Identification of a crystal with a given maximum zone-centre phonon frequency without LO shift among crystals that contain chlorine

Calculations with LDA in GPAW are made, one candidate after another, to find which of 13 crystals that contain chlorine reaches a maximum zone-centre phonon frequency without LO shift of 321.64 cm⁻¹ within 7.00 cm⁻¹. For each of the candidates, the mean nearest-neighbour distance is already known from previous calculations and is shown below.

| candidate | structure | mean nearest-neighbour distance (Å) |
|---|---|---|
| CuBiPCl | P3m1 | 2.5500 |
| CuSbPCl | P3m1 | 2.5051 |
| PbClF | half-Heusler | 2.7692 |
| RbCaCl3 | cubic perovskite | 2.8255 |
| SrClF | half-Heusler | 2.7480 |
| Na3ICl2 | P-6m2 | 2.8457 |
| Cs2Ge2Br3Cl3 | Cm | 2.7616 |
| Na2ICl | R-3m | 2.8818 |
| AgCl | rock salt | 2.6792 |
| TiBrCl | P4/nmm | 2.6856 |
| CsPbBr2Cl | P4/mmm | 3.0577 |
| CaClF | half-Heusler | 2.6107 |
| KAuCl4 | I4/mcm | 2.4166 |

The choice follows a trend seen in earlier results for crystals that contain chlorine, in which a larger mean nearest-neighbour distance mostly goes with a lower maximum zone-centre phonon frequency without LO shift.

Starting with SrClF, one obtains a maximum zone-centre phonon frequency without LO shift of 245.31 cm⁻¹. This is too low, so a crystal with a smaller mean nearest-neighbour distance is taken next: CuBiPCl, whose mean nearest-neighbour distance is 2.5500 Å. It gives 291.94 cm⁻¹. On a linear estimate from the two most recent results, the target corresponds to a mean nearest-neighbour distance near 2.4239 Å. The closest remaining candidate is KAuCl4, at 2.4166 Å. Its result is 351.93 cm⁻¹. A straight line through the last two results places the target at a mean nearest-neighbour distance of about 2.4840 Å. Of the remaining candidates, CuSbPCl comes nearest (2.5051 Å), and it gives 323.03 cm⁻¹. The search thus ends with this crystal, whose value matches the target of 321.64 cm⁻¹ within the tolerance.